Among 10 crystals that contain boron, the target is an elastic constant C11 of 111 GPa to within 10 GPa. Calculations use PET-OMat-S in UPET 0.3.1 and treat one candidate at a time. The candidates and their formation energies, as obtained in earlier calculations, are as follows.

| candidate | structure | formation energy (eV/atom) |
|---|---|---|
| InBP2 | P3m1 | 0.1481 |
| Mg2CrB6 | P6/mmm | -0.1896 |
| CoNiB2 | I-4m2 | -0.2934 |
| Ta6Si2B | P-62m | -0.5009 |
| CaB6 | Pm-3m | -0.4013 |
| Li6Si2B | P-62m | 0.0441 |
| Ga6BSb4As3 | R3m | -0.0794 |
| Fe5GeB2 | I4/mcm | -0.2382 |
| GaBN2 | P3m1 | -0.4633 |
| Zn3Ge3B2C2 | P-6m2 | 0.6771 |

The search draws on a trend seen earlier for crystals that contain boron: a higher formation energy mostly comes with a lower elastic constant C11.

Candidate 1, CoNiB2, yields 368 GPa.

Above target, so the search moves to InBP2, with a higher formation energy (0.1481 eV/atom), and obtains 113 GPa.

This crystal fits the requirement within the tolerance, which completes the search after two runs.